For KSbF6 (P4_2/mcm), the pressure is varied until the calculated lattice parameter c equals 9.43 Å within 0.05 Å. All runs use PBEsol in Quantum ESPRESSO. Calculations are available only at the settings 0, 2.5, 5 and 10 GPa.

Starting at 5 GPa, the calculation produces 9.12 Å. The value so far is too low. Since pressure usually shortens the lattice parameters, the next run used 0 GPa, which gave 9.83 Å.

A straight line fitted to the previous two runs crosses the target at about 2.8 GPa. The next calculation uses the closest available setting, 2.5 GPa, and yields 9.40 Å. This is close enough to the target of 9.43 Å, and the search stops.